We look for the pressure that brings the volume per atom of Bi3Sb3Se4S2 (P3m1) to 25.532 Å³ within 0.100 Å³, using r2SCAN+D3(BJ) in VASP. Runs are possible at 0, 1.5, 3 and 4.5 GPa, and at no other setting.

At 0 GPa, the first calculation yields 28.001 Å³. We know that pressure lowers the volume per atom. With the current value too high, this points to 1.5 GPa, which yields 26.930 Å³.

Through the last two results, a straight line hits the target near 3.5 GPa. At 3 GPa, the nearest setting we can use, we get 26.148 Å³. The last two runs, joined by a straight line, reach the target near 4.2 GPa. The run at 4.5 GPa, the nearest setting, returns 25.513 Å³. We accept this result, since it falls within the tolerance around the target 25.532 Å³. The search ends after four runs.